Question: at which pressure does the volume per atom of BaCaZr2O6 (P4/mmm) reach 14.23 Å³, within 0.04 Å³? We answer it with calculations using PBEsol in VASP 6.6.1. The available settings are 0, 2.5, 5 and 10 GPa. There are no runs at any other setting.

The first calculation, at 5 GPa, yields 13.84 Å³. The value so far is too low. Since pressure lowers the volume per atom, the next setting to try is 2.5 GPa, on the side that this points to. It gives 14.03 Å³. On a straight line through the last two results, the target sits at about -0.1 GPa. At 0 GPa, the nearest setting, we get 14.24 Å³. Inside the tolerance. The search finishes after three runs.